Matching a wanted volume per atom in NaNbS2 (P6_3/mmc) by changing the biaxial strain in the (10-10) plane

The task is to find the biaxial strain in the (10-10) plane at which NaNbS2 (P6_3/mmc) has a volume per atom of 17.18 Å³, within 0.07 Å³. I use PET-OMAD-S calculations in UPET 0.3.1 for it. I can run the calculations at -3, -1.5, 0, +1.5 and +3 % and at no other settings.

At +1.5 %, the first run comes out at 17.90 Å³. The value so far is too high. Since stretching a crystal usually gives it more volume, I move to 0 %, which gives 17.54 Å³. From the last two runs, a linear estimate gives about -1.5 %. The nearest available setting is -1.5 %, and there I get 17.17 Å³. That is within the tolerance, and the search stops here.

The table below lists all the runs I describe above, in the order I ran them.

| strain (%) | volume per atom (Å³) |
|---|---|
| 1.5 | 17.90 |
| 0 | 17.54 |
| -1.5 | 17.17 |